Search among crystals of space group Pbcn for a wanted minimum direct gap

Calculations with r2SCAN in VASP were run one candidate at a time to find which of 10 crystals of space group Pbcn had a minimum direct gap of 0.88 eV, within 0.20 eV. The crystal structures had been relaxed beforehand with PBEsol. For all candidates, the mean atomic mass was available in advance, as listed in the following table.

| candidate | mean atomic mass (u) |
|---|---|
| Al2O3 | 20.4 |
| In2O3 | 55.5 |
| MgNb2O6 | 34.0 |
| SiO2 | 20.0 |
| TiO2 | 26.6 |
| Os2Si3 | 92.9 |
| HfO2 | 70.2 |
| GeO2 | 34.9 |
| ZrO2 | 41.1 |
| Ir2Se3 | 124.3 |

Earlier results for crystals of space group Pbcn showed that those with a higher mean atomic mass mostly had a smaller minimum direct gap, and this guided the choice of candidates.

GeO2 was taken first, and its minimum direct gap came out at 2.59 eV.

Since the value was too high, the next candidate had a higher mean atomic mass. This was In2O3, with a mean atomic mass of 55.5 u, and it gave 1.56 eV.

A straight line through the last two results put the target at a mean atomic mass of about 69.1 u. Of the candidates left, HfO2 came nearest, at 70.2 u, and it gave 5.33 eV.

With HfO2, the result moved away from the target although the rule of thumb suggested otherwise, so the mean atomic mass was not the only factor at work. The search continued. With the result too high, we chose Ir2Se3, whose mean atomic mass of 124.3 u was higher. Its calculation gave 0.33 eV.

That was too low, so a crystal with a lower mean atomic mass came next: Os2Si3, whose mean atomic mass was 92.9 u. It gave 1.00 eV.

With this result close enough to 0.88 eV, the search among the crystals was complete.